Out of 11 films that contain oxygen, which one has a work function of 4.73 eV within 0.10 eV? Candidates are calculated one at a time with LDA in SIESTA to answer this. Here are the values of mean nearest-neighbour distance for the candidates, all from earlier calculations:

| candidate | crystal structure | film | mean nearest-neighbour distance (Å) |
|---|---|---|---|
| TiWO4(100) | P-42_1m | 9.6 Å | 1.880 |
| CuO(101) | P4_2/mmc | 12.6 Å | 1.868 |
| Nb2Sn3O10(110) | – | 7 Å, Nb at the surface | 1.937 |
| Ru2SO3(100) | – | 9 Å, S at the surface | 1.963 |
| RuO2(100) | – | 9 Å, O at the surface | 1.905 |
| Rh2O3(0001) | R-3c | 4.7 Å | 1.930 |
| Mg2ZnSnO4(001) | – | 12 Å, Sn at the surface | 2.084 |
| NbO(110) | Pm-3m | 4.0 Å | 1.983 |
| Ca4SbPO(100) | I4mm | 6.8 Å | 2.494 |
| VO2(001) | P4_2/mnm | 5.6 Å | 1.770 |
| BaHfO2(11-20) | R3m | 7.3 Å | 2.113 |

For films that contain oxygen, earlier results show that the work function is mostly smaller where the mean nearest-neighbour distance is larger, so the search follows that trend.

1. Mg2ZnSnO4(001) was calculated first and gives a work function of 4.28 eV.
2. That is too low, so the next candidate should have a mean nearest-neighbour distance that is smaller: NbO(110), with 1.983 Å. It gives 2.92 eV.
3. For NbO(110) the value went the wrong way despite the rule of thumb, which shows that the mean nearest-neighbour distance alone does not decide the outcome. Even so, the search goes on. As the result lies below the target, the search continues with VO2(001), where the mean nearest-neighbour distance is smaller at 1.770 Å, and obtains 4.79 eV.

This crystal fits the requirement, so no further candidates need to be checked.